For ZrTi2TaSi4 (Pmm2), we search for the pressure that brings the density to 6.620 g/cm³, allowing a deviation of 0.030 g/cm³. All runs use PET-OMat-S in UPET 0.3.1. Only the following settings are available for runs: 0, 3, 6, 9 and 12 GPa.

The run at 0 GPa comes first and gives 6.222 g/cm³. At this stage the value is too low. Physics helps with the next step: pressure raises the density. We therefore choose 3 GPa, which gives 6.360 g/cm³. The linear estimate from the last two runs is about 8.7 GPa. The nearest setting we can use is 9 GPa, and it yields 6.621 g/cm³. We have reached the target of 6.620 g/cm³ within the tolerance, which ends the search.